For AgBiP2Se6 (single layer), I look for the biaxial strain in its plane that brings the band gap to 1.492 eV, with a tolerance of 0.010 eV. Each run is a PW91 calculation in VASP. Before these calculations, I relaxed the crystal structures with PBE. I can only run the calculation at the following settings: -3, -1.5, 0, +1.5 and +3 %.

I start with a run at 0 % and obtain 1.436 eV. Since the result lies below the target and one run says nothing about the direction, I add a run at +3 %, which gives 1.307 eV. The linear estimate from the last two runs puts the target at about −1.3 %. The nearest setting I can use is −1.5 %, and there I get 1.488 eV. This result lies within the tolerance of the target value, so no further run is needed.